This memo covers a search through 10 crystals of four elements for a band gap of 2.2 eV, with a tolerance of 0.1 eV. I run LDA calculations in CP2K on one candidate at a time. All structures used here had already been relaxed with PBE.

I start from the mean atomic mass, which is available for all candidates:

| candidate | structure | mean atomic mass (u) |
|---|---|---|
| Sc6GaInN8 | Fmm2 | 35 |
| MgZn2CdO4 | Pm | 41 |
| Sc4Zr2TiO12 | R-3 | 32 |
| CoNiMo2Si8 | P2/m | 45 |
| Si6GeSnC6 | R3m | 31 |
| TiVSiGe | Pmm2 | 50 |
| Zr2ZnInNi | Cmmm | 84 |
| ScAlGa2N4 | Cmm2 | 33 |
| YScIn2N4 | Pmmm | 52 |
| Ga3InB4O12 | R32 | 28 |

Earlier results for crystals of four elements show that those with a higher mean atomic mass mostly have a smaller band gap. This relation guides the choice among the candidates. The first calculation, for YScIn2N4, gives a band gap of 0.0 eV. That is too low, so the next candidate should have a lower mean atomic mass. I chose Ga3InB4O12, whose mean atomic mass is 28 u. It gives 2.1 eV. That is within tolerance of the target, so this is the crystal the search was for.